r2SCAN calculations in GPAW 26.7.0 locate the thickness of a film with (110) faces that gives SrCaTe2 (P4/mmm) a minimum direct gap of 2.29 eV, within 0.01 eV. The available runs cover 9.7, 12.9, 16.2 and 19.4 Å and no settings in between.

The first run, at 19.4 Å, gives 2.17 eV. The search opens at the extreme end of the range, and the result there is too low. That leaves settings on one side only. We run 12.9 Å next and obtain 2.24 eV. The direction is right and the step too small. A run further on, at 9.7 Å, yields 2.28 eV. The result lies within the tolerance, which ends the search after three runs.